The aim is to identify, among 10 crystals that contain scandium, one with a band gap of 6.08 eV within 0.20 eV, and to this end the candidates are calculated one at a time with evGW@r2SCAN in VASP. Structural relaxation had been performed earlier with HSE06, and the resulting crystal structures were used as they were.

Each candidate's mean atomic mass is available beforehand and is given in the following table.

| candidate | structure | mean atomic mass (u) |
|---|---|---|
| ScAgO2 | R-3m | 46 |
| Sc3AlGa4As8 | Pm | 65 |
| YSc2Cu3O6 | C2/m | 39 |
| Y2ScCu3O6 | C2/m | 42 |
| CuScO2 | R-3m | 35 |
| ScGaO3 | Pmn2_1 | 33 |
| Y2ScAlO6 | C2/m | 35 |
| ScAlGa4In2As8 | Pm | 74 |
| ScInO3 | Pmn2_1 | 42 |
| LiScO2 | R-3m | 21 |

The choice of candidates is guided by earlier results for crystals that contain scandium, in which the band gap is mostly smaller where the mean atomic mass is higher.

For the first candidate, ScAgO2, the result is 4.26 eV.

Because the value is below the target, ScGaO3 is tried next, since its mean atomic mass of 33 u is lower. It returns 5.95 eV.

With this result, the crystal in question is identified as the one that was sought, after two runs in total.